The aim of this search is to find the biaxial strain in the (001) plane at which the density of Si2GeSn (Pmm2) reaches 4.295 g/cm³, within 0.005 g/cm³. Each setting is checked by a calculation with PBEsol in GPAW. No runs can be made between the listed settings, which are 0, +0.75, +1.5 and +2.25 %.

The search begins at +0.75 %, where the calculation gives 4.256 g/cm³. It is known that stretching a crystal usually lowers its density. With the value so far too low, the workflow continues on the side this indicates and calculates 0 %, which yields 4.292 g/cm³. This result lies within the tolerance around the target of 4.295 g/cm³, so the search stops here after two runs.